## The pressure at which Ba2SrTi3O9 (Cmmm) reaches a target band gap

The aim here is to find the pressure that gives Ba2SrTi3O9 (Cmmm) a band gap of 1.794 eV within 0.008 eV. All calculations were done with PBEsol in Quantum ESPRESSO. Only 0, 5, 10 and 20 GPa can be used as settings.

I started at 20 GPa, which gives 1.955 eV. First run: an extreme setting, and the value is too high. There is nothing further out in that direction, so the search moves the other way. 5 GPa gives 1.844 eV. A linear estimate from the last two points gives about -1.8 GPa, so I chose the nearest available setting, 0 GPa. This yields 1.796 eV. This falls within the tolerance, which ends the search after three runs.